**Finding the strain along [001] under uniaxial stress that gives HfTi3Si4 (Pmmm) the mean nearest-neighbour distance we want**

Our goal here is a mean nearest-neighbour distance of 2.602 Å for HfTi3Si4 (Pmmm), within 0.001 Å. We vary the strain along [001] under uniaxial stress and calculate each setting with MACE-MPA-0 in MACE. The runs are limited to -2.25, -1.5, -0.75 and 0 %, and nothing in between.

At 0 %, our first calculation gives 2.623 Å.

Right now we are too high. Here the physics helps: stretching a crystal usually moves its atoms apart. That points us to −0.75 %, which gives 2.616 Å.

A straight line through the last two runs hits the target at about −2.25 %. The nearest setting we can use is −2.25 %, and it gives 2.603 Å.

Close enough: the result sits within the tolerance, so the search ends here.

Let's put every run in one table, in the order we made them.

| strain (%) | mean nearest-neighbour distance (Å) |
|---|---|
| 0 | 2.623 |
| −0.75 | 2.616 |
| −2.25 | 2.603 |